### A screen of crystals of four elements for a target elastic constant C33

The question here is which of 13 crystals of four elements has an elastic constant C33 of 18.6 GPa to within 4.0 GPa. We calculate the elastic constant C33 candidate by candidate with PBE, using SIESTA.

Each candidate's volume per atom is already available from earlier calculations, and we list these values here.

| candidate | structure | volume per atom (Å³) |
|---|---|---|
| Li5GaTeN2 | P4/mmm | 16.328 |
| MgGeSbN | P3m1 | 21.761 |
| AlIn2AsP2 | I-4m2 | 25.605 |
| Ca4Li2CdAg | R-3m | 27.871 |
| MgZn2CdS4 | P3m1 | 22.685 |
| Cs4In3TlI8 | P-3m1 | 51.469 |
| Na4Mg2CS2 | P4/mmm | 20.823 |
| AlIn2AsP2 | P3m1 | 25.865 |
| Li2MgC2O6 | R-3 | 9.446 |
| GaInCdSe4 | I-4 | 28.528 |
| NaLiNb2O4 | P-3m1 | 10.523 |
| KLi2AuO2 | I4mm | 14.923 |
| SrLi4S2Br2 | P4/mmm | 24.159 |

In earlier results for crystals of four elements, candidates with a larger volume per atom mostly had a lower elastic constant C33, so we let the volume per atom steer the search.

We begin with AlIn2AsP2 (I-4m2), whose elastic constant C33 comes out at 90.0 GPa. Since the value is too high, the next candidate should have a larger volume per atom. We chose GaInCdSe4, with 28.528 Å³, and found 45.5 GPa. Being above the target, this calls for a candidate with a larger volume per atom. Cs4In3TlI8, at 51.469 Å³, gives 19.6 GPa. This meets the target of 18.6 GPa within the tolerance, so the search ends with this crystal.